This section looks for a crystal among 12 films with (010) faces whose ionisation energy is 4.4 eV, within 0.1 eV. Candidates are calculated one after another with PBE in VASP 6.6.1.

The table below lists the mean nearest-neighbour distance of each candidate, taken from earlier calculations.

| candidate | crystal structure | film | mean nearest-neighbour distance (Å) |
|---|---|---|---|
| HfTiO4(010) | P2_1/m | 7.3 Å | 1.882 |
| Ga2In3As5(010) | Cm | 8.5 Å | 2.537 |
| ZnBi(010) | Pbca | 8.1 Å | 2.742 |
| MgZn2O3(010) | Imm2 | 14.7 Å | 1.962 |
| LaBO3(010) | P2_1/m | 7.7 Å | 1.572 |
| GeSnN2(010) | Ima2 | 7.8 Å | 1.924 |
| Nb2O5(010) | Pmmn | 13.0 Å | 1.865 |
| TiGeO4(010) | Cmmm | 13.0 Å | 1.881 |
| TlAgSe(010) | Pnma | 7.0 Å | 2.729 |
| ScAlN2(010) | Cm | 10.1 Å | 1.912 |
| SiO2(010) | Cc | 13.2 Å | 1.594 |
| CsRbAu2Se2(010) | – | 11 Å, Rb at the surface | 2.816 |

Within films with (010) faces, earlier results point to a lower ionisation energy for those with a larger mean nearest-neighbour distance, in most cases. This serves as a guide in the search. The search begins with LaBO3(010), which gives 6.2 eV. Too high. The search turns to GeSnN2(010), whose mean nearest-neighbour distance of 1.924 Å is larger, and finds 4.6 eV. Following a straight line through the previous two results, a mean nearest-neighbour distance of about 1.968 Å should hit the target. The candidate nearest to that is MgZn2O3(010) (1.962 Å), giving 6.1 eV. Contrary to the rule of thumb, MgZn2O3(010) took the value further from the target. Clearly mean nearest-neighbour distance does not decide everything, and the search continues. With the result too high, Ga2In3As5(010) follows, having a larger mean nearest-neighbour distance of 2.537 Å. It gives 4.9 eV. The last two results, joined by a straight line, point to a mean nearest-neighbour distance near 2.777 Å. Next is ZnBi(010), whose mean nearest-neighbour distance of 2.742 Å is the closest remaining. The result is 4.3 eV. This crystal is the one that was looked for, found after five runs.